The task is to find the biaxial strain in the (10-10) plane at which the density of AlInO3 (R3m) reaches 5.655 g/cm³, within 0.007 g/cm³. This is determined by calculations with MACE-MPA-0 in MACE. Permitted settings for the runs: -2.25, -1.5, -0.75 and 0 %.

Run 1 at 0 % gives 5.615 g/cm³. The current result is too low. Since stretching a crystal usually lowers its density, the next run uses -0.75 %, on the side this indicates. It gives 5.659 g/cm³. This meets the target of 5.655 g/cm³ within the tolerance, and the search stops here. For exactly 5.655 g/cm³, interpolation between the runs gives a setting of about -0.682 %.